## Density of TiTa3VC5 (I4mm) as a function of strain along [001] under uniaxial stress

At which strain along [001] under uniaxial stress does the density of TiTa3VC5 (I4mm) come to 10.807 g/cm³, within 0.008 g/cm³? The question is addressed by calculations with PBE, carried out in VASP. Because the runs were restricted to 0, +0.75, +1.5 and +2.25 %, intermediate settings are not considered here.

The search begins at +0.75 %, where the result is 10.858 g/cm³. Given that stretching a crystal usually lowers its density, and that the present value is too high, the setting +1.5 % follows. Its result is 10.802 g/cm³. This lies within the tolerance, and the search ends.